# Target maximum zone-centre phonon frequency without LO shift of SnTeSe (single layer): determination of the biaxial strain in its plane

The biaxial strain in its plane is sought at which SnTeSe (single layer) has a maximum zone-centre phonon frequency without LO shift of 216.03 cm⁻¹ within 0.50 cm⁻¹. Each run is an LDA calculation in CP2K 2026.2. The choice of setting is restricted to 0, +1.2, +2.4 and +3.6 %.

The first run, at 0 %, gives 219.40 cm⁻¹.

With the first run at an extreme setting giving too high a value, the search can continue on one side only. It continues with +2.4 %, which gives 212.84 cm⁻¹.

By a straight line through the last two results, the target lies at about +1.2 %. Run at the nearest setting, +1.2 %: 215.84 cm⁻¹.

The target 216.03 cm⁻¹ is met within the tolerance, which ends the search after three runs.